From a pool of 11 crystals of two elements, one candidate at a time is calculated with PBE in VASP, with the goal of finding an elastic constant C44 of 148.95 GPa to within 9.00 GPa.

For each candidate, the volume per atom is already available from earlier calculations and is reported below.

```
candidate	structure	volume per atom (Å³)
TaN	WC type	10.94
InBi	wurtzite	40.16
TiO2	P6_222	20.16
GeC7	P-43m	7.22
Ta2Cu	P4/mmm	18.11
MgPd3	Cu3Au type	15.61
Be5Pt	F-43m	8.89
Nb3Pt	Pm-3n	17.40
AgPb3	Cu3Au type	28.46
Al2Pd	antifluorite	17.50
CdC6	P6/mmm	18.87
```

Among crystals of two elements, previous calculations show that a larger volume per atom generally accompanies a lower elastic constant C44. The selection is informed by this correlation.

1. For the first candidate, TiO2, the calculated elastic constant C44 is 9.86 GPa.
2. Since the result lies below the target, the next candidate should have a smaller volume per atom. The choice is Be5Pt (8.89 Å³), giving 152.94 GPa.

The target is reproduced within the tolerance, and this crystal is accordingly selected.